# Which biaxial strain in the (001) plane gives the target mean nearest-neighbour distance for TiPbO4 (Cmmm)

The target was a mean nearest-neighbour distance of 1.997 Å for TiPbO4 (Cmmm), with a tolerance of 0.002 Å, and the setting to find was the biaxial strain in the (001) plane. All runs used LDA in Quantum ESPRESSO. The calculations could only be run at -1.2, 0, +1.2 and +2.4 %.

My first run was at 0 %. It gave 1.978 Å. With the result too low, I used the fact that stretching a crystal usually moves its atoms apart to pick the side of the next step. +2.4 % gave 1.998 Å.

The result was within the tolerance, which ended the search after two runs. By interpolation between the runs, the value of exactly 1.997 Å corresponded to roughly +2.28 %.